Finding the uniaxial strain along z that gives Ag2O (Pn-3m) the right energy above the undeformed crystal

This search looks for the uniaxial strain along z that brings the energy above the undeformed crystal of Ag2O (Pn-3m) to 0.8 meV/atom, to within 0.2 meV/atom, using PBEsol in the unnamed code. Runs are available at -3, -2.4, -1.8, -1.2 and -0.6 % and at no other settings.

The first run, at -1.8 %, gives 1.6 meV/atom. So far the result is too high. Physics offers a guide here: the energy rises as the crystal is deformed further. Following that hint, the next run uses -0.6 % and yields 0.2 meV/atom.

The target lies between the results at -1.8 % and -0.6 %, so the next run is made at -1.2 %, which falls between the two. It gives 0.7 meV/atom. With that, the target of 0.8 meV/atom is met within the tolerance, and three runs turned out to be enough.